Which of 8 crystals of space group P-4m2 has a density of 10.56 g/cm³, within 0.10 g/cm³? To answer this, the density is computed with PBEsol, using VASP, for one candidate at a time. The following table gives the known mean atomic mass of every candidate.

```
candidate   mean atomic mass (u)
Y3Ge2F                        72
GaBP2                         36
MgGeP2                        40
GaBAs2                        58
HfSnSe4                      102
Li4AlGaRh2                    41
CdPbBi2                      184
GaBN2                         27
```

Earlier results for crystals of space group P-4m2 indicate that the mean atomic mass and the density mostly rise together. Candidates with a higher mean atomic mass are therefore expected to have a higher density.

For the first candidate, GaBP2, the calculated density is 3.82 g/cm³.

Because the last result is too low, the search moves to a crystal with a higher mean atomic mass, namely CdPbBi2 (184 u). The result is 10.50 g/cm³.

Since this result is within the tolerance of the target value, the search among the candidates is complete.